This record asks which of 9 aluminium vacancies in crystals that contain iridium has a defect formation energy of 0.7 eV, to within 0.1 eV. The defect formation energy is calculated for one candidate at a time with PET-MAD-S 1.6 in UPET. The candidates and their outward shifts of the neighbours, as obtained in earlier calculations, are as follows:

```
candidate	crystal structure	defect	mean outward shift of neighbours (Å)
Al3Cu2Ir	Cmmm	Al vacancy (8-fold site), cell of 23 atoms	-0.1
Al4CoIr	P4/mmm	Al vacancy, cell of 23 atoms	0.0
AlIr	P3m1	Al vacancy (site 3 of 4), −3% biaxial strain in the (0001) plane, cell of 31 atoms	0.0
AlCuIr	Pmmm	Al vacancy, cell of 23 atoms	0.0
Al5Cu4Ir	P4/m	Al vacancy (8-fold site), cell of 29 atoms	-0.2
AlIr3	Cu3Au type	Al vacancy, cell of 31 atoms	0.0
Al2RhIr	P4/mmm	Al vacancy, cell of 31 atoms	0.0
Al4Ir2Ru2Mo	P3m1	Al vacancy (next to 1 Ir, 3 Mo and 6 Ru), cell of 35 atoms	-0.2
Sc4Al2CuIr	R-3m	Al vacancy, +0.5% biaxial strain in the (0001) plane, cell of 31 atoms	-0.1
```

Earlier results for aluminium vacancies in crystals that contain iridium show that those with a larger outward shift of the neighbours mostly have a higher defect formation energy, and this guided the choice of candidates.

The Al vacancy in Al2RhIr is calculated first and gives 2.6 eV.

As the result exceeds the target, the next candidate has a smaller outward shift of the neighbours. The Al vacancy in Al5Cu4Ir (-0.2 Å) yields 0.6 eV.

That matches 0.7 eV closely enough, so the search stops after two runs.